## Search over pressure for a chosen lattice parameter c of Co3Ru2Si10 (R-3m)

Target for Co3Ru2Si10 (R-3m): a lattice parameter c of 48.79 Å, within 0.03 Å. I vary the pressure and calculate each setting with PBEsol in VASP. My calculations are restricted to 0, 2.5, 5, 7.5 and 10 GPa, so the answer has to come from those runs.

First run at 0 GPa: 49.14 Å.

The last result is too high, and pressure usually shortens the lattice parameters. I therefore chose 5 GPa as the next setting. Result: 48.79 Å.

That is within the tolerance, so I stop here after two runs.